**Matching a chosen volume per atom within crystals of space group Pa-3**

The question is which of 11 crystals of space group Pa-3 has a volume per atom of 22.96 Å³, to within 0.60 Å³. The volume per atom is calculated for one candidate at a time with LDA in SIESTA.

The mean atomic mass of every candidate is already known and is listed below.

```
candidate,mean atomic mass (u)
ZrS2,52
RuO2,44
ZrTe2,115
TaTe2,145
IrSe2,117
WO2,72
TaS2,82
MgF2,21
TiS2,37
ZrSe2,83
HfS2,81
```

As a guide: in earlier results for crystals of space group Pa-3, a higher mean atomic mass usually came with a larger volume per atom.

The calculation for TaS2, the first candidate, gives 17.70 Å³. The value falls short, so we pick ZrTe2, with a higher mean atomic mass of 115 u. Result: 28.99 Å³. A straight line through the last two results puts the target at a mean atomic mass of about 97 u. Of those left, ZrSe2 (83 u) is nearest, and it gives 23.25 Å³. This crystal is the one sought, and the search ends.